Picking out one of the crystals that contain sulfur by its effective electron mass

The aim is to find, among 8 crystals that contain sulfur, a crystal whose effective electron mass is 0.16 mₑ to within 0.01 mₑ. Each candidate is calculated in turn with PBE using PySCF 2.15.1. Before these calculations, all structures had been relaxed with r2SCAN.

From earlier calculations, the band gap of each candidate is already known:

| candidate | band gap (eV) |
|---|---|
| CsLi3S2 (P-3m1) | 2.67 |
| HfSnSO2 (P4/mmm) | 0.75 |
| PbS (rock salt) | 0.30 |
| Au3AsS3 (R3m) | 0.36 |
| SrS (rock salt) | 2.85 |
| SnPb2Te2S (Cm) | 0.38 |
| Pb3SeS2 (I4/mmm) | 0.38 |
| Sn2Pb4Te4SeS (Cm) | 0.43 |

Among crystals that contain sulfur, earlier results indicate that a larger band gap usually goes with a larger effective electron mass. That trend is used to guide the search.

1. The first candidate is SrS, and its effective electron mass comes out at 0.46 mₑ.
2. Being too high, this calls for a candidate with a band gap that is smaller. Sn2Pb4Te4SeS, at 0.43 eV, gives 0.15 mₑ.

This is the one we were after, which ends the search after two runs.